Selecting a crystal from the crystals that contain molybdenum by its formation energy

We sought which of 11 crystals that contain molybdenum has a formation energy of -0.2997 eV/atom, within 0.0300 eV/atom, calculating the formation energy one candidate at a time with rVV10 in the unnamed plane-wave code.

Earlier calculations provide the volume per atom for every candidate, as summarized below.

```
candidate    structure  volume per atom (Å³)
TiPtMo2Te8        Pmm2                  27.0
WMoTe2Se2         P3m1                  23.9
In8MoSe6S         P3m1                  29.4
TaMo2S6           C2/m                  19.4
MoSnSe2S2           Cm                  23.7
MoTe4Br            P-1                  31.2
Nb2W2MoS10          Cm                  19.0
MoS2          P6_3/mmc                  18.5
TaNbMo2S8           Pm                  19.1
ReMoSe4          P-6m2                  21.3
NbMo2Sn2S10      P-3m1                  20.8
```

For crystals that contain molybdenum, earlier results indicate that the formation energy is mostly higher where the volume per atom is larger. We use this to guide the choice. For the first candidate, MoTe4Br, the calculation gives -0.2581 eV/atom. Being too high, this led us to a candidate with a smaller volume per atom, namely In8MoSe6S (29.4 Å³), for which the calculation gives -0.2561 eV/atom. Contrary to the rule of thumb, the result for In8MoSe6S moved away from the target, which shows that the volume per atom alone does not determine the outcome. With the result above the target, we turned to WMoTe2Se2, whose volume per atom of 23.9 Å³ is smaller, and found -0.2725 eV/atom. Since this lies within the tolerance, this crystal is the one that was looked for, and three runs were needed in all.